For Fe (bcc), the thickness of a film with (111) faces that gives a net spin moment per atom of 2.269 μB within 0.010 μB is determined with WC, using FLEUR. All structures had previously been relaxed using PBEsol. Runs are restricted to 4, 5.6, 7.2 and 8.9 Å.

At 5.6 Å, a value of 2.294 μB is obtained in the first run. The value exceeds the target. Since the direction is not known from a single run, a second run is made at 8.9 Å, giving 2.222 μB. The target lies between the results at 5.6 Å and 8.9 Å, so 7.2 Å is run next. It gives 2.270 μB. The target of 2.269 μB is thereby met within the tolerance. No further runs are needed.

The runs described above are collected in the following table in chronological order.

\begin{tabular}{lr}
\hline
thickness (Å) & net moment per atom (μB) \\
\hline
5.6 & 2.294 \\
8.9 & 2.222 \\
7.2 & 2.270 \\
\hline
\end{tabular}